We seek the biaxial strain in the (001) plane at which the strain normal to the plane of Ba2ZrTiO6 (P4/mmm) reaches 1.848 % within 0.200 %, using calculations with rigid-ion Morse in LAMMPS 22 Jul 2025. Runs exist for -2.4, -1.2, +1.2 and +2.4 % and for no other setting.

A first run at +1.2 % gives -0.783 %.

Because a crystal that is stretched in a plane usually gets thinner across it, a value that is too low calls for -2.4 %. This gives 1.783 %. The target of 1.848 % is thus met within tolerance, after two runs.